We look for the biaxial strain in the (010) plane that brings the volume per atom of SiGe (Cm) to 22.07 Å³, with a tolerance of 0.06 Å³, using PBE calculations in GPAW. Calculations are possible at -1.6, -0.8, 0, +0.8 and +1.6 %, but not at any setting in between.

At +1.6 %, the first calculation gives 22.66 Å³.

Our value is too high. It is known that stretching a crystal usually gives it more volume, so the search continues with +0.8 %. This gives 22.37 Å³.

A linear estimate from the last two runs puts the target at about -0.03 %. The nearest setting we can use is 0 %, giving 22.09 Å³.

This is within the tolerance, so the search stops here.